The question here is at which biaxial strain in the (001) plane the volume per atom of AgPt2IrMo4 (Pmm2) reaches 14.946 Å³, within 0.030 Å³. We answer it with LDA calculations in SIESTA. The set of settings that can be run is fixed to -0.75, 0, +0.75 and +1.5 %.

To begin, we calculate at +0.75 %. The result is 14.862 Å³.

The result so far is too low. Since stretching a crystal usually gives it more volume, the next run moves to +1.5 %, which gives 15.004 Å³.

No available setting meets the target. Neighbouring settings +0.75 % and +1.5 % bracket 14.946 Å³, yet both results fall outside the tolerance. Of the two, +1.5 % comes closest at 15.004 Å³, and linear interpolation puts the target near +1.19 %.